Here the task was to find, among 17 crystals that contain bismuth, a crystal with a minimum direct gap of 3.262 eV (tolerance 0.100 eV). We worked through them one by one with LAK calculations in VASP. From earlier calculations we already had the volume per atom of each candidate, listed below.

```json
[
  {"candidate": "LiV4BiO12", "structure": "P-1", "volume per atom (Å³)": 12.2},
  {"candidate": "Ca3BiN", "structure": "Pm-3m", "volume per atom (Å³)": 24.0},
  {"candidate": "BaSrScBiO6", "structure": "R3", "volume per atom (Å³)": 14.7},
  {"candidate": "CsBiF4", "structure": "R-3m", "volume per atom (Å³)": 19.9},
  {"candidate": "ScBiO3", "structure": "P3m1", "volume per atom (Å³)": 13.8},
  {"candidate": "Bi2SeO2", "structure": "I4/mmm", "volume per atom (Å³)": 19.6},
  {"candidate": "Sr3BiN", "structure": "Pm-3m", "volume per atom (Å³)": 29.5},
  {"candidate": "KMgBi", "structure": "P4/nmm", "volume per atom (Å³)": 34.5},
  {"candidate": "Ti2Bi2O7", "structure": "Fd-3m", "volume per atom (Å³)": 12.9},
  {"candidate": "KMnBi", "structure": "P4/nmm", "volume per atom (Å³)": 33.0},
  {"candidate": "LaAl2BiO6", "structure": "P4/mmm", "volume per atom (Å³)": 11.0},
  {"candidate": "ZnBiAsSe", "structure": "R3m", "volume per atom (Å³)": 31.1},
  {"candidate": "CuBiF4", "structure": "R-3m", "volume per atom (Å³)": 14.4},
  {"candidate": "TaSn2BiO6", "structure": "R-3", "volume per atom (Å³)": 15.5},
  {"candidate": "Cs2AgBiCl6", "structure": "Fm-3m", "volume per atom (Å³)": 32.3},
  {"candidate": "K2Ca2BiAs", "structure": "P4mm", "volume per atom (Å³)": 37.5},
  {"candidate": "Ca4Bi2O", "structure": "I4/mmm", "volume per atom (Å³)": 27.4}
]
```

For crystals that contain bismuth, earlier results suggested that when the volume per atom was larger, the minimum direct gap was mostly smaller. That steered the choice.

We picked KMgBi to start with, and it came out at 0.546 eV.

Since the result was below the target, we moved to a smaller volume per atom and took TaSn2BiO6 (15.5 Å³), which gave 2.381 eV.

That was too low, so the next crystal had a smaller volume per atom. It was LaAl2BiO6, with 11.0 Å³, and it gave 3.797 eV.

Joining the last two results with a straight line, we put the target at a volume per atom of roughly 12.7 Å³. We took Ti2Bi2O7, the closest one left at 12.9 Å³, and got 3.223 eV.

That result met the target, and we were done after four runs.